**Which of the crystals of space group R-3m has the maximum zone-centre phonon frequency without LO shift we need**

Goal: find, among 13 crystals of space group R-3m, a crystal whose maximum zone-centre phonon frequency without LO shift is 87 cm⁻¹ give or take 20 cm⁻¹. Method: PET-OMAD-S, code: UPET, one crystal per run.

We have the mean atomic mass for all candidates in hand. Here it is.

| candidate | mean atomic mass (u) |
|---|---|
| Cu | 63.55 |
| Bi | 208.98 |
| Bi4Te3 | 174.10 |
| ZrHf2TaN4 | 85.65 |
| NaCoO2 | 28.48 |
| CsLuS2 | 93.00 |
| VMoN2 | 43.73 |
| Ta2CS | 101.49 |
| Rh | 102.91 |
| CdIr4 | 176.26 |
| PtSn3S8 | 67.31 |
| LuTlS2 | 110.87 |
| Ag2Sb | 112.50 |

Among crystals of space group R-3m, a higher mean atomic mass mostly goes with a lower maximum zone-centre phonon frequency without LO shift, according to earlier results. This tells us where to look first.

1. Our first calculation is for CsLuS2: 256 cm⁻¹.
2. That is too high, so next we take a crystal with a higher mean atomic mass: Ag2Sb, whose mean atomic mass is 112.50 u. It gives 152 cm⁻¹.
3. The result is above the target. We move to a higher mean atomic mass and pick Bi4Te3 (174.10 u), which gives 130 cm⁻¹.
4. Too high. The next candidate is CdIr4, with a higher mean atomic mass of 176.26 u, and it gives 192 cm⁻¹.
5. The result for CdIr4 moved away from the target, against the rule of thumb, so the mean atomic mass is not all that counts. We carry on with the search. To bring the value down we choose a higher mean atomic mass: Bi has 208.98 u and gives 91 cm⁻¹.

That meets the target of 87 cm⁻¹ within the tolerance, and the search stops here.